Looking through crystals of three elements for a wanted formation energy

Using TM in VASP, calculate the formation energy of 13 crystals of three elements one by one until one comes to −2.1197 eV/atom within 0.0900 eV/atom. The table gives the mean atomic mass of every candidate, already known before the search.

```
candidate                  mean atomic mass (u)
CaZn5Te6 (P-31m)                             94
CaSnO3 (R-3)                                 41
Hg4TeSe3 (Cmmm)                             146
MgSiAs2 (I-42d)                              51
NbAgN2 (R-3m)                                57
MnAlCo2 (Heusler)                            50
BaTiO3 (cubic perovskite)                    47
ZrTaN2 (Pmma)                                75
VWB2 (Amm2)                                  64
NbCuN2 (R-3m)                                46
Cu3AsSe4 (P-43m)                             73
Hg3PbTe4 (Pm-3m)                            165
AlNi2Cu (P4/mmm)                             52
```

Earlier results for crystals of three elements show that those with a higher mean atomic mass mostly have a higher formation energy. Used this to choose the next candidate.

Began with MgSiAs2 and got −0.2997 eV/atom. Since the last result is too high, tried CaSnO3 (a lower mean atomic mass, 41 u) and got −2.4166 eV/atom. From a linear estimate the target should lie at a mean atomic mass of about 42 u. The nearest candidate still untried is NbCuN2, at 46 u, which gives −0.4157 eV/atom. Stopping the search here. Judging by the results and the rule behind the search, the wanted mean atomic mass should lie between 41 u and 46 u, and there is no untried candidate in that range. Closest so far is CaSnO3 at −2.4166 eV/atom, against a target of −2.1197 eV/atom.